Control of density in SiO2 (P4_12_12) by pressure

At what pressure does the density of SiO2 (P4_12_12) reach 2.85 g/cm³, within 0.03 g/cm³? Calculations with PBE in the unnamed code are used to answer this. Calculations are available only at 0, 1.8, 4.2 and 7.5 GPa.

A first calculation at 0 GPa gives 2.17 g/cm³. It is known that pressure raises the density. With the value so far too low, the search moves to 1.8 GPa, which yields 2.40 g/cm³. From a linear estimate through the last two points, the target lies at about 5.3 GPa. The run at the nearest available setting, 4.2 GPa, gives 2.63 g/cm³. A linear estimate from the last two runs places the target near 6.5 GPa. The closest setting that can be run is 7.5 GPa, and it gives 2.86 g/cm³. This run is within the tolerance, and the search concludes after four runs.